Dependence of the mean nearest-neighbour distance of V2Al5 (P4/mbm) on biaxial strain in the (001) plane

We determine the biaxial strain in the (001) plane at which the mean nearest-neighbour distance of V2Al5 (P4/mbm) reaches 2.6520 Å, within 0.0010 Å, using PBEsol calculations in Quantum ESPRESSO 7.5. Calculations are available only at -0.5, 0, +0.5 and +1 %.

A first run at 0 % returns 2.6621 Å.

The value so far is too high. Since stretching a crystal usually moves its atoms apart, the next run used -0.5 %, which gave 2.6519 Å.

The target of 2.6520 Å is thus met within the tolerance, and the search stops here.

An interpolation between the runs puts the setting for exactly 2.6520 Å at about -0.495 %.